From 8 films that contain gallium, find one with an ionisation energy of 5.22 eV, to within 0.05 eV. Candidates are calculated singly with PBEsol+D3 in SIESTA. The crystal structures were relaxed beforehand with another method, PBE. The band gap of each candidate is known from earlier calculations:

```
candidate,crystal structure,film,band gap (eV)
CsGaS2(001),C2/c,16.6 Å,2.757
AlGa5N6(10-10),P31m,14.4 Å,1.988
AlGa4Sb5(11-20),R3m,8.8 Å,0.681
AlGaO3(11-20),R3c,9.9 Å,2.067
Ga2InP3(110),Cmc2_1,11.7 Å,1.452
AlGa2AsP2(11-20),P3m1,4.0 Å,1.927
GaAlSb2(11-20),R3m,11.0 Å,0.592
AlGa2SbAs2(010),Cm,4.2 Å,1.545
```

To choose the next candidate, use the trend seen earlier for films that contain gallium: those with a larger band gap mostly have a higher ionisation energy. First comes AlGa5N6(10-10). Its ionisation energy is 5.88 eV. That is too high, so a crystal with a smaller band gap comes next: Ga2InP3(110), with a band gap of 1.452 eV. It gives 5.24 eV. Here the crystal meets the target of 5.22 eV, and no further candidates need checking.